# Tuning the elastic constant C11 of NbB2 (P6/mmm) through the pressure

For NbB2 (P6/mmm), the goal is an elastic constant C11 of 662.37 GPa, with a tolerance of 2.00 GPa. The setting to vary is the pressure, and each run is a PBEsol calculation in VASP 6.6.1. The available runs cover 0, 2, 4, 6 and 8 GPa and nothing in between.

Starting from 0 GPa, the calculation gives 619.64 GPa. With the first run at an extreme setting already falling short, the search can move in one direction only. It continues with 4 GPa and obtains 645.12 GPa.

A linear estimate based on the last two runs lands at about 6.7 GPa, so the next run uses 6 GPa, the nearest available setting. It gives 657.65 GPa. The direction was right, but the step was too short. A run at 8 GPa, further along, yields 670.06 GPa. The search ends without a match. The target, 662.37 GPa, falls between the results for 6 GPa and 8 GPa, two adjacent settings, yet both miss it by more than the tolerance. The nearest result is 657.65 GPa, from 6 GPa. Drawing a straight line between the two results puts the target at roughly 6.8 GPa.

Here are all the runs from this search, in the order they were carried out.

```
pressure (GPa)  C11 (GPa)
0                  619.64
4                  645.12
6                  657.65
8                  670.06
```